Here is how I looked for the biaxial strain in the (0001) plane that brings the volume per atom of Ge2Sb2Te5 (P-3m1) to 29.383 Å³, within 0.040 Å³. All runs used r2SCAN+rVV10 in VASP. Runs are possible at -2.25, -1.5, -0.75 and 0 % and at no setting in between.

Starting at 0 %, the calculation gave 30.082 Å³. With the current value too high, and given that stretching a crystal usually gives it more volume, the sensible next step was −0.75 %. It produced 29.846 Å³.

Going by a straight line through the last two points, about −2.22 % should hit the target. The nearest setting, −2.25 %, gave 29.359 Å³. Since that falls inside the tolerance, no further runs were needed. In total it took three runs.